Finding a target volume per atom among crystals of four elements

Which of 11 crystals of four elements has a volume per atom of 14.9 Å³, within 0.7 Å³? We calculate the volume per atom for one candidate at a time, with PET-OMat-S in UPET. The table gives the known mean atomic mass of each candidate.

```
candidate    structure  mean atomic mass (u)
ZrTiPb2O6       P4/mmm                 64.95
LuYV2O8            I-4                 41.15
SrCa5Li3Pt3         Cm                 74.51
AlGa2BSb4          R3m                 83.03
AlGa8InAs10        P-4                 72.44
AlCd2AgO4        I-42m                 52.96
Ni2Pd2Si3Ge         Pm                 60.89
ZrTiNb2N4          R3m                 47.62
SrMg2BiSb         P3m1                 93.39
Ni2AsPS2          P2_1                 47.90
Ga2B3P2N3           Cm                 27.58
```

Earlier results for crystals of four elements show a pattern. Those with a higher mean atomic mass mostly have a larger volume per atom. We use this to choose the next candidate.

First we calculate SrMg2BiSb. Its volume per atom is 31.8 Å³. This lies above the target. So we move to a lower mean atomic mass. AlCd2AgO4 has 52.96 u and gives 14.9 Å³. This is the crystal we want. It took two runs to find it.